**A search through crystals of two elements for a given minimum direct gap**

This search covers 14 crystals of two elements. The goal is a minimum direct gap of 1.441 eV, within 0.200 eV. Candidates are calculated one at a time with GLLB-SC in GPAW 26.7.0. The atomic positions and cells had already been relaxed with r2SCAN+D3(BJ). The mean atomic mass is already known for each candidate. The table lists it.

| candidate | structure | mean atomic mass (u) |
|---|---|---|
| GaSe | C2/m | 74.35 |
| GaTe | C2/m | 98.66 |
| ZrS3 | P2_1/m | 46.85 |
| HfS2 | CdI2 type | 80.87 |
| InTe | R3m | 121.21 |
| PBr2 | P-1 | 63.59 |
| AsCl3 | P2_12_12_1 | 45.32 |
| As2O3 | Fd-3m | 39.57 |
| GaS | C2/m | 50.89 |
| TiS3 | P2_1/m | 36.01 |
| PCl3 | P6_3 | 34.33 |
| GaSe | R3m | 74.35 |
| SnI4 | P-43m | 125.26 |
| BiI | C2/m | 167.94 |

Earlier data on crystals of two elements help here. In these, the minimum direct gap is mostly smaller where the mean atomic mass is higher. This tells us which candidate to try.

We begin with GaSe (C2/m), which gives 2.265 eV.

This is too high. So we pick a crystal with a higher mean atomic mass: GaTe, with 98.66 u. It gives 1.628 eV.

The tolerance is met. We have found the crystal we were looking for.